# Tuning the longitudinal speed of sound of Al (fcc) through the pressure

At what pressure does the longitudinal speed of sound of Al (fcc) come to 7.16 km/s, within a tolerance of 0.06 km/s? This is settled by calculations at the PET-OMAD-S level in UPET 0.3.1. Calculations are, however, available only at 0, 3, 6 and 12 GPa, so the answer must be drawn from these settings alone.

The first run, at 0 GPa, gives 6.88 km/s.

At the extreme setting tried first, the value came out too low. This leaves only the settings on one side of it, and of these 6 GPa is the next to be tried, yielding 7.68 km/s.

A straight line through the last two runs reaches the target at about 2.1 GPa. The nearest available setting is 3 GPa, which gives 7.16 km/s.

This falls within the tolerance, and the search concludes after three runs.